## Crystals that contain yttrium screened for a given volume per atom

The question is which of 10 crystals that contain yttrium has a volume per atom of 10.491 Å³, within 0.500 Å³. The volume per atom is calculated for one candidate at a time with PBEsol in VASP 6.6.1. The candidates are listed with their known mean atomic mass.

| candidate | mean atomic mass (u) |
|---|---|
| YSc2In2N5 (R3m) | 48 |
| Y2Al2In3N7 (R3m) | 48 |
| Y3SeS2 (Immm) | 68 |
| NaYCo4O8 (F-43m) | 34 |
| YSc4InN6 (P2/m) | 39 |
| Y2TaNbO8 (Immm) | 48 |
| Y3ScGa2N6 (Pmmm) | 45 |
| Y2In3Cd3 (P-6m2) | 107 |
| LaYV2O8 (I-4m2) | 38 |
| YSnSbS4 (I-4m2) | 65 |

Earlier results for crystals that contain yttrium show that those with a higher mean atomic mass mostly have a larger volume per atom. This was used to guide the choice of candidates.

The first candidate is LaYV2O8, for which 14.034 Å³ is obtained. The result is above the target. NaYCo4O8, whose mean atomic mass is lower (34 u), is calculated next, and 10.326 Å³ is obtained. With this, the sought crystal is found, and no further candidates were calculated.